Finding the biaxial strain in the (0001) plane that gives BaZrB2O6 (R-3) the wanted mean nearest-neighbour distance

Using PET-MAD-S 1.6 in UPET 0.3.1, I search for the biaxial strain in the (0001) plane at which the mean nearest-neighbour distance of BaZrB2O6 (R-3) equals 1.5898 Å, within 0.0010 Å. I can only run the calculation at the following settings: -2, -1, 0, +1 and +2 %.

At 0 % the calculation gives 1.5849 Å. My result is too low at this point. Since stretching a crystal usually moves its atoms apart, the next setting should be +2 %. It gives 1.5963 Å. If I draw a straight line through the last two results, it meets the target near +0.9 %. I run the closest available setting, +1 %, and obtain 1.5902 Å. This result lies within the tolerance of the target value, so no further run is needed.

Here, in the order in which I made them, are all the runs discussed so far.

```
strain (%)  mean nearest-neighbour distance (Å)
0                                        1.5849
2                                        1.5963
1                                        1.5902
```